We are looking for a crystal among 8 crystals of space group R-3c with an effective electron mass of 0.699 mₑ, give or take 0.040 mₑ. Each candidate is calculated in turn with SCAN in VASP 6.6.1. Here is the band gap of each candidate, taken from earlier calculations.

| candidate | band gap (eV) |
|---|---|
| ScBO3 | 4.85 |
| LiNbO3 | 2.80 |
| LuScO3 | 3.47 |
| LaAlO3 | 4.47 |
| NaNO3 | 3.52 |
| LuYO3 | 3.64 |
| Cs6Br4O | 2.24 |
| LaScO3 | 4.66 |

For crystals of space group R-3c, earlier results suggest that the band gap and the effective electron mass tend to rise together: a larger band gap mostly means a larger effective electron mass. That guides which candidate to try. Our first calculation is for Cs6Br4O. The result is 0.386 mₑ. Since that falls short, we go for a larger band gap. LiNbO3, with a band gap of 2.80 eV, gives 0.621 mₑ. To bring the value up, we choose a crystal with a larger band gap, namely NaNO3 (3.52 eV). The result is 2.525 mₑ. The result is above the target, so we move to a smaller band gap and try LuScO3, at 3.47 eV. It gives 0.680 mₑ. So this crystal matches within the tolerance, and the search stops here.